# Among crystals of space group R-3m, a crystal with a given maximum zone-centre phonon frequency without LO shift

Here 12 crystals of space group R-3m are searched for a maximum zone-centre phonon frequency without LO shift of 467.31 cm⁻¹, within 20.00 cm⁻¹, with one candidate at a time calculated by MACE-MPA-0 in MACE 0.3.16. The table below summarises the volume per atom of the candidates, known from earlier calculations.

```
candidate,volume per atom (Å³)
In4AuPt,23.7
KBiTe2,37.8
Mg2BiBr,27.9
Ni3RuSi8,13.9
TiWN2,9.9
Hf3Cr2N5,10.3
CoNiRu2,12.6
LuCuO2,14.7
Ta8C5,13.0
AlNiCu2,12.5
Ga6O,21.2
Cd2AsI,28.0
```

Among crystals of space group R-3m, a larger volume per atom has mostly gone with a lower maximum zone-centre phonon frequency without LO shift in earlier results, and this guides the search. Calculated first, Cd2AsI gives 112.59 cm⁻¹. With the result below the target, AlNiCu2 is chosen for its smaller volume per atom of 12.5 Å³. It gives 313.58 cm⁻¹. Next, because the value is too low, comes TiWN2, whose volume per atom of 9.9 Å³ is smaller. Its result is 462.83 cm⁻¹. Since this is within the tolerance of the target value, this crystal is the one that was looked for, found after three runs.